# Selection among crystals that contain hydrogen by band gap

We sought, among 15 crystals that contain hydrogen, one with a band gap of 1.3 eV, within 0.2 eV. The band gap was calculated for one candidate at a time, using r2SCAN+D3(BJ) in VASP 6.6.1.

The formation energy of each candidate, known from earlier calculations, is listed in the following table.

```json
[
  {"candidate": "H2O", "structure": "Cmc2_1", "formation energy (eV/atom)": -1.08},
  {"candidate": "ZnH10C10N2Cl4", "structure": "P2_1/c", "formation energy (eV/atom)": -0.35},
  {"candidate": "AuBiH4", "structure": "Cmmm", "formation energy (eV/atom)": 0.48},
  {"candidate": "SrPbH4", "structure": "P4/nmm", "formation energy (eV/atom)": -0.20},
  {"candidate": "TeH2C6S2I2", "structure": "P-1", "formation energy (eV/atom)": 0.23},
  {"candidate": "CuPbH12N2O6", "structure": "P-1", "formation energy (eV/atom)": -0.80},
  {"candidate": "ScHO2", "structure": "Cmc2_1", "formation energy (eV/atom)": -2.86},
  {"candidate": "H8SeC9", "structure": "P2_1/c", "formation energy (eV/atom)": -0.05},
  {"candidate": "ScHO2", "structure": "P2_1/m", "formation energy (eV/atom)": -2.85},
  {"candidate": "P3H5O10", "structure": "P-1", "formation energy (eV/atom)": -1.78},
  {"candidate": "K2ZnSiH8", "structure": "P3m1", "formation energy (eV/atom)": -0.06},
  {"candidate": "H2C9S2Br2N2", "structure": "P-1", "formation energy (eV/atom)": 0.07},
  {"candidate": "H2O", "structure": "P4_2nm", "formation energy (eV/atom)": -1.06},
  {"candidate": "As2H2C9S2Cl2", "structure": "P-1", "formation energy (eV/atom)": 0.14},
  {"candidate": "MgH2O2", "structure": "P-3m1", "formation energy (eV/atom)": -1.93}
]
```

In earlier results for crystals that contain hydrogen, those with a higher formation energy were mostly found to have a smaller band gap, and the candidates were selected accordingly. Starting with K2ZnSiH8, we obtain a band gap of 2.7 eV. Being too high, the value calls for a higher formation energy. For TeH2C6S2I2, with 0.23 eV/atom, the result is 0.7 eV. Following the linear estimate of about 0.14 eV/atom for the formation energy, the next candidate was As2H2C9S2Cl2 (0.14 eV/atom), which yields 0.9 eV. Being too low, the value calls for a lower formation energy. For H8SeC9, with -0.05 eV/atom, the result is 2.7 eV. With the value above the target, we turned to H2C9S2Br2N2, whose formation energy is higher at 0.07 eV/atom, giving 1.4 eV. Accordingly, this is the crystal being sought, found after five runs.